The target here is a mean nearest-neighbour distance of 1.8982 Å for Mg2SiSnO6 (R3), accepted within 0.0020 Å. Runs at different values of the biaxial strain in the (0001) plane are calculated with rigid-ion Morse in LAMMPS until one meets it. Only the settings -1.5, 0, +1.5 and +3 % can be computed.

The search starts at +1.5 %, where the result is 1.9101 Å. So far the value is too high. It is known that stretching a crystal usually moves its atoms apart, and this points to −1.5 % as the next setting. The run there returns 1.8847 Å. A straight line through the last two runs reaches the target at about +0.1 %. The nearest available setting is 0 %, which gives 1.8969 Å. This value matches 1.8982 Å within the tolerance, which ends the search.